**The minimum direct gap of BN (P6_3/mmc) as a function of strain along [11-20] under uniaxial stress**

At which strain along [11-20] under uniaxial stress does BN (P6_3/mmc) have a minimum direct gap of 5.17 eV, within 0.01 eV? Calculations with G0W0@PBE in VASP 6.6.1 provide the answer. Before these calculations, the structures were relaxed with a different method, rev-vdW-DF2. The calculations can only be run at the following settings: -1.6, -0.8, 0, +0.8 and +1.6 %.

We start at 0 % and obtain 5.11 eV. That is too low, and a single run does not show which way to move, so a second run follows at -0.8 %. It gives 5.14 eV. From a straight line through the two latest points, the target should lie near -1.60 %. The closest setting available, -1.6 %, yields 5.17 eV. This is within the tolerance of the target, so the search ends here.